PBE calculations in VASP, done one candidate at a time, are used to find which of 9 crystals of space group Pm has a density within 0.20 g/cm³ of 14.22 g/cm³. Each candidate is listed with its mean atomic mass, which is known beforehand.

\begin{tabular}{lr}
\hline
candidate & mean atomic mass (u) \\
\hline
Zr2TiMoSi4 & 54.8 \\
Al4GaInN6 & 31.4 \\
Ta4W2CN5 & 97.8 \\
AlInSbAs & 84.6 \\
Al12SbAs9P2 & 49.2 \\
Zr3TiSe2O6 & 48.0 \\
ZrGe3O8 & 36.4 \\
Ni3IrSi2Ge2 & 71.2 \\
Co3Ni4PtSi4 & 59.9 \\
\hline
\end{tabular}

For crystals of space group Pm, earlier results suggest that the density is mostly higher where the mean atomic mass is higher. We use this as a guide. Zr2TiMoSi4 is the first candidate. Its result is 5.63 g/cm³. Since the result is below the target, the next candidate should have a higher mean atomic mass. We choose Ta4W2CN5 (97.8 u), which gives 14.20 g/cm³. With this result inside the tolerance, the search stops here, after two runs.